Among 12 crystals of three elements, one with a band gap of 1.5 eV (tolerance 0.1 eV) is sought. Each candidate is calculated in turn at the PBEsol+D3 level in GPAW. The input structures were relaxed with PBE prior to this work. Known values of the mean atomic mass for all candidates are given in the following table.

| candidate | structure | mean atomic mass (u) |
|---|---|---|
| Si4SnC5 | P3m1 | 29.11 |
| GaPO4 | P3_121 | 27.45 |
| Zn2CdTe3 | P3m1 | 104.33 |
| GaIn2Sb3 | P3m1 | 110.77 |
| InAlSb2 | Pmm2 | 96.33 |
| GeSnO4 | I4_1md | 42.56 |
| MgCdS2 | R3m | 50.21 |
| Zn7HgS8 | P3m1 | 57.17 |
| AlIn2N3 | I-4m2 | 49.77 |
| MgZn2O3 | Cmc2_1 | 33.84 |
| GeSn2C | P3m1 | 80.52 |
| GePb2C | P3m1 | 124.76 |

For crystals of three elements, earlier results indicate that a higher mean atomic mass mostly goes with a smaller band gap. The next candidate is chosen on this basis. First run: MgCdS2, with a band gap of 1.7 eV. Too high. Moving to a higher mean atomic mass, the next run is Zn7HgS8 (mean atomic mass 57.17 u), with a result of 1.4 eV. With 1.4 eV, Zn7HgS8 meets the target. No further candidates are calculated.